The question addressed here is which strain along [11-20] under uniaxial stress brings the density of Si2GeSn (P3m1) to 4.341 g/cm³, to within 0.007 g/cm³, and it is answered by a series of LDA calculations with VASP 6.6.1. The setup permits computations at -3, -1.5, 0, +1.5 and +3 %, and no further settings are included in the series.

At -1.5 %, the starting point of the search, the result is 4.403 g/cm³. As the current result is too high and stretching a crystal usually lowers its density, the search continues on the side this indicates, with +1.5 %. That run gives 4.338 g/cm³. Since this falls inside the tolerance, the search ends, after two runs in total.